The candidates are 9 crystals that contain germanium. The goal is a transverse speed of sound of 3.9 km/s, within 0.1 km/s. We calculate the transverse speed of sound of one candidate after another, with SevenNet-l3i5 in SevenNet 0.13.0.

The candidates and their known mean atomic mass are listed here.

| candidate | mean atomic mass (u) |
|---|---|
| TiVGe4 (F222) | 65 |
| Ni3Pd3Si2Ge (P-6) | 69 |
| Ge2TeS3 (R-3m) | 62 |
| Ti2NiPd3Ge3 (Amm2) | 77 |
| GeSb2O6 (R3) | 46 |
| Ru5Si4Ge (R-3m) | 69 |
| Sr2SiGeO6 (P4/mmm) | 37 |
| Zn4Si3GeAs8 (C2) | 64 |
| PdPt3Ge4 (Pm) | 123 |

Earlier results for crystals that contain germanium show that a higher mean atomic mass mostly goes with a lower transverse speed of sound. We use this to choose.

Start with Zn4Si3GeAs8. The result is 2.1 km/s.

Too low. Next is Sr2SiGeO6, whose mean atomic mass is lower (37 u). The result is 4.5 km/s.

From the last two results, a straight line points to a mean atomic mass near 44 u. GeSb2O6 is nearest among the rest, at 46 u. It gives 2.3 km/s.

Result: no crystal found. The runs so far and the search rule place the mean atomic mass between 37 u and 46 u. No untried candidate lies in that range. The closest value came from Sr2SiGeO6, with 4.5 km/s.